Among 11 crystals that contain mercury, we look for a density of 5.60 g/cm³, within 0.10 g/cm³, and run r2SCAN in VASP 6.6.1 on one candidate at a time.

The following table lists the mean atomic mass, known beforehand for every candidate.

| candidate | structure | mean atomic mass (u) |
|---|---|---|
| ZnCdHg4Te3Se3 | Cm | 133.3 |
| Hg3Te2Se | C222_1 | 156.0 |
| Zn3Cd2HgS6 | P1 | 67.8 |
| Cd2HgSeS2 | Imm2 | 94.8 |
| Rb2HgO2 | I4/mmm | 80.7 |
| KHgO | C2/m | 85.2 |
| Mg2Hg2GePb3As8 | C2 | 109.0 |
| Mg5HgTe6 | Cm | 90.6 |
| HgSb2O6 | P-31m | 60.0 |
| CdHgPbTe2Se | Cm | 142.4 |
| HgS | P6_3mc | 116.3 |

The choice follows a trend in earlier results for crystals that contain mercury: a higher mean atomic mass usually comes with a higher density.

Our first calculation, on Mg2Hg2GePb3As8, returns 6.35 g/cm³. Since the value lies above the target, we choose a lower mean atomic mass and calculate KHgO (85.2 u), which gives 5.65 g/cm³. This crystal meets 5.60 g/cm³, and the search concludes.